The question is at which thickness of a film with (11-20) faces the surface energy of AlGaInN3 (P3m1) reaches 1.409 J/m², within 0.002 J/m². I answered it with PBE calculations in Quantum ESPRESSO 7.5. The settings available are 4.9, 6.6, 8.2 and 9.9 Å. No other values can be run.

The run at 4.9 Å is the starting point, and it yields 1.547 J/m². Too high on the first try, and that try was already at one end of the range. So the remaining candidates all lie on one side, and the next run uses 8.2 Å, giving 1.403 J/m². With the target bracketed by 4.9 Å and 8.2 Å, the next step is 6.6 Å, which gives 1.408 J/m². That meets the target within the tolerance, and the search ends here.